Finding a crystal of chosen density among crystals that contain silicon

The aim is to find, among 12 crystals that contain silicon, one with a density of 5.91 g/cm³, to within 0.20 g/cm³. The density is calculated with MACE-MPA-0 in MACE 0.3.16, one candidate at a time. The table gives the known mean atomic mass for every candidate.

```
candidate     structure  mean atomic mass (u)
SiSn3C2            P3m1                 68.04
Mo3Si4Ge2            C2                 60.61
CaZrCo4Si4         C2/m                 47.94
Na4MgZnSi2O8         P1                 22.86
SrSi2            P4_132                 47.93
NbSi4C5            Imm2                 26.53
TaWSi2Ge2        P4/mmm                 94.37
SiPbO4           I4_1md                 49.88
SiC                P3m1                 20.05
Fe3Co4Ni2Si3      P-3m1                 50.41
ZrSi2SnO8          Pmmm                 32.84
FeSi             P6/mmm                 41.97
```

Among crystals that contain silicon, a higher mean atomic mass has mostly gone with a higher density in earlier results. The choice follows this.

The first candidate is SrSi2, with a density of 3.42 g/cm³. The last result is too low, so a crystal with a higher mean atomic mass comes next: SiSn3C2, at 68.04 u. It gives 5.94 g/cm³. That matches the target of 5.91 g/cm³ within the tolerance, so this is the crystal looked for, found after two runs.